Goal: among 11 crystals of space group P4/nmm, find one whose maximum zone-centre phonon frequency without LO shift is 355 cm⁻¹ within 10 cm⁻¹. Calculations use PBE in the unnamed code, one crystal at a time. For each candidate, the volume per atom is known from earlier calculations:

| candidate | volume per atom (Å³) |
|---|---|
| ScHfN2 | 11.59 |
| BaClF | 23.98 |
| YClO | 17.24 |
| ZrSO | 13.89 |
| BaCdPF | 22.89 |
| CaCdPF | 18.88 |
| NbSiAs | 16.34 |
| LuTiSi | 19.53 |
| CaClF | 17.71 |
| SrClF | 20.41 |
| ZrCuSi2 | 15.62 |

In crystals of space group P4/nmm, a lower maximum zone-centre phonon frequency without LO shift mostly goes with a larger volume per atom, according to earlier results. This guides the search.

First candidate: ZrSO, with 550 cm⁻¹. Too high. Next is SrClF, whose volume per atom is larger, at 20.41 Å³. The result is 295 cm⁻¹. Fitting a straight line to the last two results points to about 18.88 Å³ in volume per atom. Among those left, CaCdPF is nearest with 18.88 Å³. Its result is 311 cm⁻¹. The linear estimate is a volume per atom of about 14.67 Å³. The closest remaining candidate is ZrCuSi2, at 15.62 Å³, which gives 349 cm⁻¹. The target is met by ZrCuSi2, at 349 cm⁻¹, after four runs.